Adjusting the biaxial strain in the (0001) plane to set the maximum zone-centre phonon frequency without LO shift of SnSeS (P6_3mc)

The aim here is to find the biaxial strain in the (0001) plane at which SnSeS (P6_3mc) has a maximum zone-centre phonon frequency without LO shift of 322 cm⁻¹, to within 1 cm⁻¹, using PBE+D3(BJ) in VASP. The calculations are limited to a fixed set of settings, namely -0.8, 0, +0.8 and +1.6 %.

Our first run is at 0 % and gives 316 cm⁻¹. The result lies below the target. To learn which way to go, we add a run at +1.6 %, which gives 305 cm⁻¹. A straight line through the last two runs reaches the target at about −0.87 %. The nearest available setting is −0.8 %, which gives 322 cm⁻¹. That is within the tolerance, so the search stops here.